**Choosing the biaxial strain in the (0001) plane that gives TiMo3S8 (P-6m2) a target volume per atom**

This search seeks the biaxial strain in the (0001) plane for which the volume per atom of TiMo3S8 (P-6m2) equals 17.517 Å³ within 0.040 Å³. All runs are r2SCAN+D3(BJ) calculations in VASP. Only the settings -3, -2, -1 and 0 % are available for calculation.

Run 1 is at 0 % and gives 18.121 Å³. The search has so far given a value that is too high. We used the fact that stretching a crystal usually gives it more volume to choose the next setting. That setting is -1 %. The result is 17.828 Å³. The last two runs, joined by a straight line, point to about -2.1 %. The closest available setting, -2 %, gives 17.537 Å³. The deviation from 17.517 Å³ is within the tolerance. In total, the search took three runs.

Every run described above appears in the table below, listed in the order it was made.

```
strain (%)  volume per atom (Å³)
0                         18.121
-1                        17.828
-2                        17.537
```